At what share of Te replaced by S does the formation energy of Bi2Sb2Te3Se3 (Cm) come to −0.224 eV/atom, within 0.007 eV/atom? To answer this, we ran calculations with PBE+D3(BJ) in VASP at a sequence of settings. The set of settings we were able to run comprises 0, 33.3, 66.7 and 100 % and nothing else.

We began at 66.7 % and obtained −0.293 eV/atom.
Since the value was below the target and one run alone gave no indication of direction, we tried 0 % next and obtained −0.228 eV/atom.
The result matches the target of −0.224 eV/atom within the tolerance, and with two runs made the search was finished.